Locating the pressure that yields a desired volume per atom for AlCuO2 (R-3m)

At which pressure does the volume per atom of AlCuO2 (R-3m) reach 9.57 Å³, within 0.02 Å³? We answer this with PBEsol calculations in VASP 6.6.1. The accessible settings are restricted to 0, 2, 4, 6 and 8 GPa.

Starting from 0 GPa, the calculation gives 9.93 Å³.

The value obtained so far is too high. It is known that pressure lowers the volume per atom, so the search moves to 2 GPa and obtains 9.82 Å³.

From a straight line through the last two runs, the target lies near 6.5 GPa. Running at the nearest setting, 6 GPa, yields 9.61 Å³.

The last step went in the right direction but not far enough, so 8 GPa is next. It gives 9.52 Å³.

Neither 6 GPa nor 8 GPa, which are neighbours in the set of available settings, reaches the target of 9.57 Å³ within the tolerance, although their results lie on opposite sides of it. 6 GPa gives the closest value, 9.61 Å³. A linear estimate places the target at roughly 6.9 GPa.

The complete sequence of runs is given in the table below.

| pressure (GPa) | volume per atom (Å³) |
|---|---|
| 0 | 9.93 |
| 2 | 9.82 |
| 6 | 9.61 |
| 8 | 9.52 |